**Finding the biaxial strain in the (001) plane at which YSe (rock salt) reaches a target volume per atom**

Calculations at the r2SCAN level in the unnamed code were used to locate the biaxial strain in the (001) plane at which YSe (rock salt) attains a volume per atom of 24.306 Å³, to within 0.090 Å³. Runs can be carried out only at -2, -1, 0, +1 and +2 %, with no intermediate settings.

We began at 0 %, which yields 23.876 Å³. So far the value is too low. It is known that stretching a crystal usually gives it more volume, and the search therefore continues with +2 %, for which we obtain 24.742 Å³.

The linear estimate based on the last two runs is about +1.0 %, and the closest setting that can be used, +1 %, gives 24.309 Å³. This value is within the tolerance, so the search ends after three runs.